## Which biaxial strain in the (100) plane gives BaCa2AsP (P4mm) the wanted mean nearest-neighbour distance

To find the biaxial strain in the (100) plane that gives BaCa2AsP (P4mm) a mean nearest-neighbour distance of 2.863 Å within 0.001 Å, I ran SevenNet-l3i5 calculations in SevenNet. We can only run the calculations at -1.6, -0.8, 0, +0.8 and +1.6 %.

I started at 0 %, which gives 2.873 Å.

The value so far is too high. Since stretching a crystal usually moves its atoms apart, the next run was −1.6 %, which gave 2.854 Å.

From a straight line through the last two points, the target falls at about −0.84 %. At −0.8 %, the nearest setting, the result is 2.863 Å.

That is close enough to 2.863 Å, so no further runs are needed.